Target volume per atom within crystals that contain yttrium: candidate search

The volume per atom is calculated with BEEF-vdW in VASP for one candidate at a time, until one of 9 crystals that contain yttrium gives 13.637 Å³ within 0.500 Å³.

For each candidate, the known mean atomic mass is given in the following table.

\begin{tabular}{lr}
\hline
candidate & mean atomic mass (u) \\
\hline
YCuO2 (P6\_3/mmc) & 46.1 \\
YAgO2 (P6\_3/mmc) & 57.2 \\
Y2Si2O7 (C2/m) & 31.5 \\
Y2Si2S7 (C2/m) & 41.7 \\
YAu2 (I4/mmm) & 160.9 \\
Y2Si2Se7 (C2/m) & 71.5 \\
Y2CuAgO4 (P-6m2) & 51.7 \\
YAl4Ni3 (Im-3m) & 46.6 \\
YGaO3 (cubic perovskite) & 41.3 \\
\hline
\end{tabular}

Earlier results for crystals that contain yttrium show that those with a higher mean atomic mass mostly have a larger volume per atom. This is used to guide the choice of candidates.

1. For Y2Si2Se7, the first candidate, the volume per atom comes out as 29.127 Å³.
2. The result is too high. Y2Si2O7, whose mean atomic mass is lower at 31.5 u, follows and gives 13.394 Å³.

With two runs made in total, this crystal is identified as the one sought.